Selecting from crystals that contain nickel by mean nearest-neighbour distance

Sought is the one among 12 crystals that contain nickel whose mean nearest-neighbour distance equals 2.605 Å within 0.020 Å. Each candidate is calculated in turn with PET-OMat-S using UPET. The mean atomic mass, already known, is listed for each candidate below.

```
candidate            mean atomic mass (u)
TiNi2PdSi8 (Cmmm)                   41.36
Ga2FeNi5N2 (I4/mmm)                 51.68
TaNiSi2 (I4/mmm)                    73.95
Ba2MnNiO6 (P4/mmm)                  48.43
Co2NiSiGe (P3m1)                    55.45
Sr2NiWO6 (Fm-3m)                    51.38
In2NiAg (F-43m)                     99.05
ZnNiW6 (Pm-3)                      153.39
Mn5Co4Ni (P4/mmm)                   56.91
Ni6Si2Ge (P-6)                      53.44
Al3Ni2Ru (P4/mmm)                   49.90
Co3Ni4Ge4 (P3m1)                    63.83
```

For crystals that contain nickel, earlier results point to a trend: a higher mean atomic mass mostly comes with a larger mean nearest-neighbour distance. The choice of candidates follows it. First comes Ba2MnNiO6, whose mean nearest-neighbour distance comes out as 2.139 Å. With the value below the target, In2NiAg is tried next for its higher mean atomic mass of 99.05 u. The result is 2.890 Å. A straight line through the last two results puts the target at a mean atomic mass of about 79.84 u. Of the candidates left, TaNiSi2 comes nearest (73.95 u), and it gives 2.594 Å. With this crystal found, the search is complete after three runs.